At which thickness of a film with (111) faces does the surface energy of LaB6 (Pm-3m) come to 1.56 J/m², within 0.01 J/m²? Calculations with PET-OMAD-S in UPET 0.3.1 answer this. Runs are available only at the following settings: 4.8, 7.2, 9.5 and 11.9 Å.

The first calculation is done at 9.5 Å and comes out at 1.49 J/m². Since the result lies below the target and one run says nothing about the trend, a second run is made at 4.8 Å. It yields 1.58 J/m². The results at 4.8 Å and 9.5 Å bracket the target. A run at 7.2 Å, in between, gives 1.56 J/m². The result lies within the tolerance, and the search is finished.